Ga5InN6 (Cm): finding the share of Ga replaced by Al that gives the wanted lattice parameter a

We want the lattice parameter a of Ga5InN6 (Cm) to be 16.853 Å, give or take 0.020 Å. The setting we change is the share of Ga replaced by Al. Each run is a PBEsol calculation in the unnamed code. Pick from 0, 20, 60, 80 and 100 %. Those are the only settings we can run.

Our first setting is 100 %. It gives 16.589 Å. The first run sat at one end of the settings, and the value was too low. There is nowhere to go but the other way. So the next run uses 60 %, which gives 16.677 Å.

The last step helped but did not reach the target. We go further, to 0 %. It gives 16.897 Å. A straight line through the last two points meets the target at roughly 12 %. So we try 20 % next. The result is 16.842 Å. That falls within the tolerance. We are done after four runs.